**Tuning the change in volume per atom of La2AlRuO6 (P4/mmm) by pressure**

Calculations with PBEsol, carried out in Quantum ESPRESSO 7.5, are used to find the pressure that brings the change in volume per atom of La2AlRuO6 (P4/mmm) to -2.776 %, within 0.200 %. The data cover the settings 3, 6, 9 and 12 GPa and no others.

At 3 GPa, the starting point, the result is -1.375 %.
Too high a value at the very first setting, which lies at one end of the range, leaves settings on one side only. Of these, 9 GPa is tried next and gives -3.843 %.
Drawing a straight line through the two latest results puts the target near 6.4 GPa. At 6 GPa, the nearest setting, the result is -2.654 %.
The search is complete after three runs, since the result lies within the tolerance.